## A screen of crystals of space group P6/mmm for a given Young's modulus

The aim is to find, among 12 crystals of space group P6/mmm, one with a Young's modulus of 88 GPa (tolerance 9 GPa). Candidates are calculated one by one using PBE in the unnamed code.

Earlier calculations give the following values of volume per atom for the candidates:

```
candidate  volume per atom (Å³)
LaLuRh6B4                 13.47
HfB2                       9.96
WO3                       15.29
CdCo6Ge6                  13.44
MgB2                       9.62
Co6MoSi6                  11.64
CaCu5                     15.33
CaPd5                     18.41
LaAg3Si2                  20.02
LiMgC12                    8.78
ZrHfBe10                  10.27
CaNi5                     13.84
```

For crystals of space group P6/mmm, earlier results link a larger volume per atom to a lower Young's modulus in most cases, so candidates were chosen with this in mind.

First candidate: Co6MoSi6, 341 GPa. As the result exceeds the target, the next candidate has a larger volume per atom. CaPd5 (18.41 Å³) yields 133 GPa. Taking the last two results as points on a straight line places the target at a volume per atom near 19.87 Å³. With 20.02 Å³, LaAg3Si2 is the nearest remaining candidate. It gives 92 GPa. As this is close enough to the target of 88 GPa, no further crystals were examined.